**Finding the right biaxial strain in the plane normal to [111] for a chosen volume per atom in BeSe (zinc blende)**

Calculations with PBE, run in the unnamed plane-wave code, are used here to find the biaxial strain in the plane normal to [111] that brings the volume per atom of BeSe (zinc blende) to 16.80 Å³ within 0.04 Å³. Here the choice is restricted: a run can be set up at -2.5, -2.08, -1.25, -0.83, -0.42, 0, +0.42, +0.83, +1.25, +1.67 and +2.08 %, but nowhere else.

The search opens at 0 %, with a result of 17.35 Å³. It is well established that stretching a crystal usually gives it more volume. Given that the current value is too high, -2.08 % is the natural next choice, and it yields 16.77 Å³. This lands close enough to the target of 16.80 Å³, and the search stops there.